For Fe5Ni3Pt2 (P2/m), we search for the pressure that gives a lattice parameter c of 7.7347 Å within 0.0100 Å, using PET-OMat-S in UPET 0.3.1. Runs exist only at the following settings: 0, 4, 8 and 12 GPa.

The search begins at 8 GPa, which gives 7.4836 Å. Because the value is too low and pressure usually shortens the lattice parameters, the search chooses 0 GPa next. That run returns 7.7387 Å. That matches the target of 7.7347 Å within the tolerance, and the search ends after two runs. An interpolation between the runs places the exact value of 7.7347 Å near 0.13 GPa.